For SiH9C3Cl (P2_1/m), we look for the pressure that brings the energy of the first bright exciton to 6.456 eV, allowing a deviation of 0.020 eV, and we do so by running HSE06+BSE calculations in VASP 6.6.1. All crystal structures had first been relaxed with HSE06+D3, and the calculations were then carried out on those structures. We should keep in mind that runs are possible only at 0, 0.5, 1 and 1.5 GPa.

At 0 GPa, the first calculation gives a value of 6.099 eV. The first run was made at one end of the range of settings, and its value came out too low. Only settings on one side of it are left to try, so we turn next to 0.5 GPa, which gives 6.295 eV. A straight line through the last two runs reaches the target at about 0.91 GPa. The nearest available setting is 1 GPa, which gives 6.448 eV. The run at 1 GPa gives 6.448 eV, which meets the target, so we stop here after three runs.